Here the aim is to find, among 12 crystals that contain nitrogen, one with a Fermi velocity of 3.55 ×10⁵ m/s, within 0.20 ×10⁵ m/s. The calculations use optB86b-vdW in VASP and cover one candidate at a time. Before these calculations, the structures were relaxed with r2SCAN.

The candidates and their known values of mean atomic mass are shown below.

| candidate | structure | mean atomic mass (u) |
|---|---|---|
| TaWN2 | P3m1 | 98 |
| Ta2CN | P3m1 | 97 |
| HfMoCN | P3m1 | 75 |
| AlWN2 | P3m1 | 60 |
| Ca2N | R-3m | 31 |
| WN | wurtzite | 99 |
| ZrN | rock salt | 53 |
| NbN | wurtzite | 53 |
| TaN | wurtzite | 97 |
| TiN | P6_3/mmc | 31 |
| ZrTiN2 | P4/mmm | 42 |
| InN | WC type | 64 |

For crystals that contain nitrogen, a higher mean atomic mass mostly goes with a lower Fermi velocity. The search uses this as a guide.

First, TaWN2 is calculated. The result is 2.56 ×10⁵ m/s. The result is too low. The next candidate is Ta2CN, with a lower mean atomic mass of 97 u. It gives 3.45 ×10⁵ m/s. This is the crystal that was looked for. The search ends here.